Let me now determine at which biaxial strain in the (010) plane the mean nearest-neighbour distance of AlAuS2 (P4/mmm) equals 2.584 Å to within 0.003 Å. I calculate it with rev-vdW-DF2, running VASP. Keep in mind that the only settings I am able to compute are -1, -0.5, 0, +0.5 and +1 %.

To start, I take 0 % and get 2.558 Å. I have a value that is too low. Because stretching a crystal usually moves its atoms apart, the next setting to try is +0.5 %, and it yields 2.571 Å. A straight line through the last two runs reaches the target at about +1.00 %. The nearest setting available is +1 %, which gives 2.584 Å. That is within the tolerance, so I stop here.